### Biaxial strain in the (001) plane and the density of SnPbO2 (P4/nmm)

Question: at which biaxial strain in the (001) plane does the density of SnPbO2 (P4/nmm) reach 7.824 g/cm³, within 0.010 g/cm³? Answered by calculations with PBE+D3(BJ) in VASP 6.6.1. Restriction: the setting is limited to -1.6, -0.8, 0, +0.8 and +1.6 %.

First result, at -0.8 %, is 7.878 g/cm³. It is known that stretching a crystal usually lowers its density. With the value too high, the search moves to 0 %, which gives 7.820 g/cm³. This is within the tolerance, and the search ends.